This search fixes the strain along [100] under uniaxial stress for which SbO2 (C2/c) reaches a minimum direct gap of 2.385 eV, give or take 0.002 eV. Calculations: PBEsol, the unnamed code. We can run the calculations only at -3, -1.5, 0, +1.5 and +3 %.

We start at 0 % and get 2.354 eV. The result lies below the target. To find out which way to go, we run at -1.5 % and get 2.381 eV. We continue in the same direction, to -3 %, since the last step falls short. Result: 2.391 eV. The available settings offer no match. -3 % and -1.5 % are neighbours whose results enclose 2.385 eV, and both miss it by more than the tolerance. The nearest is -1.5 %, which gives 2.381 eV, and a straight line between the results crosses the target near -2.1 %.

Here are the runs from this entry, in the order they ran.

```
strain (%)  minimum direct gap (eV)
0                             2.354
-1.5                          2.381
-3                            2.391
```